I look for the biaxial strain in the (001) plane that gives CoNi3Si2 (P2_1/m) a volume per atom of 10.842 Å³, within 0.020 Å³. Method: PBEsol, run in VASP 6.6.1. Only 0, +1.2, +2.4 and +3.6 % can be computed, so I stay with those.

The first run, at 0 %, gives 10.542 Å³. So far the result is too low. I know that stretching a crystal usually gives it more volume. That points to +2.4 %, and there I got 10.828 Å³. That meets the target of 10.842 Å³, and I end the search.